Target density: a search through crystals of space group P2_1/c that contain sulfur

Which of 9 crystals of space group P2_1/c that contain sulfur reaches a density of 2.331 g/cm³? A deviation of up to 0.070 g/cm³ is accepted. The candidates are calculated one after the other, using r2SCAN+D3(BJ) in VASP.

The mean atomic mass is available for all candidates. The table shows it.

\begin{tabular}{lr}
\hline
candidate & mean atomic mass (u) \\
\hline
H2C3S2 & 14.60 \\
ZnC2S4 & 31.09 \\
GeSeS & 61.22 \\
As2S3 & 49.20 \\
S3Cl2 & 33.42 \\
AsS & 53.49 \\
P2S3 & 31.63 \\
SiS2 & 30.74 \\
H3C4S & 10.39 \\
\hline
\end{tabular}

Earlier results for crystals of space group P2_1/c that contain sulfur show a trend. Those with a higher mean atomic mass mostly have a higher density. This guides the choice of candidates.

First, As2S3 is tried. Its density is 3.475 g/cm³. Too high. The next pick is SiS2, whose mean atomic mass is lower, at 30.74 u. It gives 2.247 g/cm³. By a straight line through the last two points, the target needs a mean atomic mass of about 32.00 u. Of the remaining crystals, P2S3 is closest with 31.63 u. It yields 2.336 g/cm³. This is the crystal looked for. The search concludes.